### Adjusting biaxial strain in the (10-10) plane to reach a target mean nearest-neighbour distance for AlInO3 (P6_3/mmc)

At which biaxial strain in the (10-10) plane does the mean nearest-neighbour distance of AlInO3 (P6_3/mmc) come to 1.9313 Å within 0.0008 Å? This was determined from a series of LDA calculations performed with VASP 6.6.1. Runs are available at -1, 0, +1 and +2 % and at no other settings.

Starting at 0 %, we obtain 1.9250 Å. Given that stretching a crystal usually moves its atoms apart, and that the value found so far is too low, the search continues at +2 %. The result there is 1.9329 Å. The target therefore lies between the results at 0 % and +2 %, so +1 %, which lies between them, was tried next. It gives 1.9287 Å. Neither +1 % nor +2 %, which are neighbours among the available settings, gives a result within the tolerance, although the target of 1.9313 Å lies between the two. The closer is +2 %, at 1.9329 Å. A straight-line estimate between the two results places the target at approximately +1.6 %.